**The band gap of SrTiO3 (cubic perovskite) as a function of biaxial strain in the (001) plane**

At which biaxial strain in the (001) plane does the band gap of SrTiO3 (cubic perovskite) reach 3.009 eV, within 0.009 eV? I answer this question with calculations using G0W0@PBE in ABINIT 10.8.3. The crystal structures used here had previously been relaxed with PBE. Calculations are available only at the following settings: 0, +0.8, +1.6 and +2.4 %.

A first calculation at 0 % yields 3.194 eV. I began at one end of the range of settings, and the result there was too high. All remaining candidates lie on the opposite side, so the second run uses +1.6 %. It gives 3.067 eV. Drawing a straight line through the two most recent points, I expect the target at about +2.33 %. The nearest setting I can use is +2.4 %, giving 3.009 eV. That is close enough to 3.009 eV, and the search is complete.